### Searching sheets that contain indium for a chosen in-plane Young's modulus

Using PET-OMAD-S in UPET 0.3.1, we will calculate the in-plane Young's modulus of 15 sheets that contain indium one by one until we find one at 62.6 N/m, allowing a deviation of 0.9 N/m. From earlier calculations we already know the mean nearest-neighbour distance of each candidate. The table lists them.

```
candidate      mean nearest-neighbour distance (Å)
In4Te3Se2S                                    2.67
In2Ge2S5                                      2.59
Ga3In3Te3Se2S                                 2.58
GaIn3Te2SeS                                   2.58
In2TeSe                                       2.73
GaInS2                                        2.43
InBiSb2Te6                                    2.98
Ga3In3Te2SeS3                                 2.53
GaInTeSe                                      2.62
In2SeS                                        2.58
InSbTe3                                       2.96
Ga3In3TeSe2S3                                 2.51
Ga3InTe2SeS                                   2.50
Ga3In3Te3SeS2                                 2.58
In4Te2SeS                                     2.65
```

For sheets that contain indium, earlier results show a common pattern: when the mean nearest-neighbour distance is larger, the in-plane Young's modulus is mostly lower. Let's use that to pick candidates.

First on the list is GaInTeSe, which gives an in-plane Young's modulus of 44.3 N/m. This is too low, so a crystal with a smaller mean nearest-neighbour distance is taken next: GaInS2, with 2.43 Å. It gives 62.2 N/m. This crystal matches the target, which ends the search after two runs.